Task: find the biaxial strain in the (10-10) plane at which the in-plane stress of BiFeO3 (R3c) reaches 1.516 GPa within 0.300 GPa, using PET-OMat-S calculations in UPET 0.3.1. The calculations can be run at -2, -1, +1 and +2 % and at no other setting.

A first run at -1 % yields -1.647 GPa. Value too low. Since more stretching needs more tensile stress, next: +2 %, giving 2.779 GPa. A straight line through the last two runs reaches the target near +1.1 %. The nearest available setting, +1 %, gives 1.483 GPa. This lies within the tolerance. Done after three runs.